# Selecting from films that contain yttrium a crystal with a wanted electron affinity

Among 12 films that contain yttrium, we seek an electron affinity of 2.28 eV, within 0.07 eV. Each trial is one r2SCAN calculation in GPAW 26.7.0.

Start from band gap, known for each candidate from earlier calculations.

| candidate | crystal structure | film | band gap (eV) |
|---|---|---|---|
| YCrO3(001) | Pnma | 10.4 Å | 1.36 |
| YClO(100) | P4/nmm | 9.7 Å | 4.88 |
| YTeCl(11-20) | P6_3mc | 4.2 Å | 2.30 |
| YScO3(010) | P2_1/m | 7.5 Å | 3.83 |
| YScInN3(010) | Imm2 | 9.4 Å | 1.66 |
| YTlS2(11-20) | R-3m | 4.0 Å | 2.88 |
| YSc2AlInN5(010) | Imm2 | 9.2 Å | 1.36 |
| Y2Si2O7(010) | P2_1/c | 10.8 Å | 4.78 |
| Ba2YTaO6(110) | Fm-3m | 8.9 Å | 2.63 |
| RbYS2(11-20) | R-3m | 8.2 Å | 2.87 |
| YN(110) | rock salt | 8.6 Å | 0.19 |
| LuYO3(11-20) | P3m1 | 7.3 Å | 3.12 |

Earlier results for films that contain yttrium show band gap and electron affinity mostly moving in opposite directions: a larger band gap, a smaller electron affinity. The next candidate is chosen accordingly. The first candidate is LuYO3(11-20), with an electron affinity of 1.44 eV. This is too low, so a crystal with a smaller band gap comes next: YScInN3(010), with a band gap of 1.66 eV. It gives 2.29 eV. The search ends here: this crystal is the one sought, after two runs.